At what pressure does Sr2TiSnO6 (P4/mmm) have a density of 5.870 g/cm³, within 0.010 g/cm³? PBEsol runs in GPAW are used to find out. At 0, 3, 6 and 9 GPa a run is possible, and at no other setting.

Run one: 0 GPa, giving 5.772 g/cm³. Current value: too low. It is known that pressure raises the density. Accordingly, 6 GPa comes next and gives 5.963 g/cm³. Drawing a straight line through the last two results puts the target at about 3.1 GPa. The run at 3 GPa, the nearest setting, gives 5.870 g/cm³. This lies within the tolerance. Done in three runs.